**Strain along [001] under uniaxial stress needed for a given volume per atom in Be4CdTe5 (I-4m2)**

For Be4CdTe5 (I-4m2), the aim is to locate the strain along [001] under uniaxial stress at which the volume per atom equals 23.51 Å³ within 0.01 Å³. The runs below were done with GFN1-xTB in tblite. Calculations for this entry are available only at -1.6, -0.8, 0, +0.8 and +1.6 %.

Starting at 0 %, the calculation gives 23.65 Å³. Given that stretching a crystal usually gives it more volume, a result that is too high calls for a move toward -0.8 %. The run there gives 23.58 Å³. Taking a straight line through the previous two runs, the target falls at about -1.60 %, and the closest setting that can be used, -1.6 %, produces 23.51 Å³. This result lies within the tolerance, and the search ends.